**Selecting crystals of three elements by their band gap**

Calculations with mBJ in VASP 6.6.1 were used to find which of 10 crystals of three elements has a band gap of 4.957 eV, within 0.200 eV. We calculated one candidate at a time. The calculations used structures that had previously been relaxed with PBEsol. The candidates and their known mean atomic mass are listed below.

| candidate | mean atomic mass (u) |
|---|---|
| Li2ZrO3 (C2/c) | 26 |
| Na2MnF4 (I4/mmm) | 25 |
| Cd6Te5Se (P3m1) | 116 |
| Y2Hf2O7 (Fd-3m) | 59 |
| CdHg2S3 (Imm2) | 102 |
| Sn2TeSe (R-3m) | 111 |
| Sr2IN (R-3m) | 79 |
| Sc3AlN4 (R-3m) | 27 |
| AlHO2 (Pa-3) | 15 |
| AlNO4 (P3_221) | 17 |

Among crystals of three elements, a higher mean atomic mass mostly goes with a smaller band gap, according to earlier results. We use this to guide the search.

For the first candidate, Sn2TeSe, the band gap came out as 0.000 eV.

Since the value was below the target, we chose a crystal with a lower mean atomic mass. The choice was Sc3AlN4, at 27 u, which gave 1.203 eV.

The last result fell short of the target. We therefore moved to a lower mean atomic mass and calculated AlHO2 (15 u), obtaining 7.170 eV.

A linear estimate from the last two results places the target near a mean atomic mass of 19 u. The closest remaining candidate is AlNO4 (17 u), which gave 7.872 eV.

For AlNO4, the result went in the wrong direction. The mean atomic mass alone therefore does not settle the outcome. Since the value was above the target, we chose a crystal with a higher mean atomic mass. The choice was Li2ZrO3, at 26 u, which gave 4.973 eV.

It is therefore the crystal that was looked for. The search required five runs.